Here the task is to find, among 14 crystals of space group P-3m1, a crystal with a minimum direct gap of 5.956 eV, within 0.100 eV. The minimum direct gap is calculated in VASP 6.6.1 with HSE06, candidate by candidate. All structures used here had first been relaxed with r2SCAN.

The search can draw on the mean atomic mass of each candidate, already known and given in the table below.

```
candidate,mean atomic mass (u)
YAl5N6,25.65
YSc5N6,33.14
AlAuS2,72.02
Cd3Se2S,87.87
Ba3ZrSn2O9,58.98
Ca2MgO3,25.41
Ba3SeS2,92.51
Sc2Al3InN6,30.81
AlGaAg2O4,47.06
Ca2MgSe3,56.90
Zn2PbS3,72.36
CaMg2Bi2,101.33
CdPb2Te3,151.60
Si2Ge,42.93
```

For crystals of space group P-3m1, previous results indicate that the minimum direct gap is mostly smaller where the mean atomic mass is higher. The search uses this to select candidates. Zn2PbS3 is taken first, with a result of 1.938 eV. Too low a result calls for a lower mean atomic mass. The choice falls on YAl5N6, whose mean atomic mass is 25.65 u, and it gives 2.273 eV. The value falls short of the target, so the search moves to a lower mean atomic mass, taking Ca2MgO3 (25.41 u). Its result is 5.994 eV. This crystal meets the target, and the search ends after three runs.